We are looking for a crystal among 13 crystals of three elements whose Fermi velocity is 5.19 ×10⁵ m/s to within 0.30 ×10⁵ m/s. The Fermi velocity is calculated for one candidate after another, using rev-vdW-DF2 in VASP. The structures themselves come from an earlier relaxation with PBEsol, not from the method used for the properties.

To guide the search, we can use the mean atomic mass of each candidate, which is already known and given in the table.

```
candidate,mean atomic mass (u)
TaNbC2 (P-6m2),74
FeCoNi (P3m1),58
Nb2VRe (P2/m),106
Fe2CoNi (P4/mmm),57
NiMoSi (half-Heusler),61
TaMoN2 (P-3m1),76
Fe2GeP (P-6m2),54
V2MnCo (P4/mmm),54
InAuSn2 (P-3m1),137
Li2AgGe (Heusler),49
NbNiSi (half-Heusler),60
InPdSn2 (P-3m1),115
VNiSi (half-Heusler),46
```

Among crystals of three elements, earlier results show that the Fermi velocity is mostly higher when the mean atomic mass is higher. This guided which candidate we tried.

We start with InPdSn2. Its Fermi velocity is 7.35 ×10⁵ m/s. Since we are above the target, we look for a lower mean atomic mass. For Nb2VRe it is 106 u, and the result is 5.14 ×10⁵ m/s. This is the crystal we were looking for, so the search ends here after two runs.